The question here is which share of La replaced by Y sets the volume per atom of LaAlO3 (cubic perovskite) to 10.820 Å³, within 0.040 Å³, and we answer it with SevenNet-0 calculations in SevenNet. Only the settings 0, 33.3, 66.7 and 100 % are open to calculation.

The first run, at 0 %, gives 11.072 Å³.

A first result above the target at the outermost setting leaves only one direction open. The search therefore turns to 33.3 % and finds 10.813 Å³. This meets the target: at 33.3 %, the result is 10.813 Å³, after two runs in total.